### Strain along [001] under uniaxial stress as a means to set the density of SrTi2PbO6 (I4mm)

PBEsol calculations with Quantum ESPRESSO locate the strain along [001] under uniaxial stress giving SrTi2PbO6 (I4mm) a density of 6.697 g/cm³ (tolerance 0.006 g/cm³). The accessible settings are restricted to -2.25, -1.5, -0.75 and 0 %.

A first calculation at 0 % yields 6.681 g/cm³. Because stretching a crystal usually lowers its density, a value that is too low points to −0.75 %. It gives 6.709 g/cm³. The search ends without a match. The target of 6.697 g/cm³ falls between the results for −0.75 % and 0 %, adjacent settings, yet neither is within tolerance. The nearest is −0.75 % (6.709 g/cm³). Interpolating linearly, the target would be reached at about −0.43 %.